Choice of pressure for a required lattice parameter a in CaY2CrO6 (R-3)

The lattice parameter a of CaY2CrO6 (R-3) depends on the pressure. Target: 5.66 Å, tolerance 0.01 Å. Each run is a PET-OMat-S calculation in UPET. Runs are possible at 0, 4, 8 and 12 GPa only.

We begin at 0 GPa and get 5.75 Å. The value so far is too high. Since pressure usually shortens the lattice parameters, the next setting is 4 GPa. It gives 5.70 Å. The last two points, joined by a straight line, hit the target near 7.2 GPa. Next run: 8 GPa. Result: 5.66 Å. This is within the tolerance. The search ends after three runs.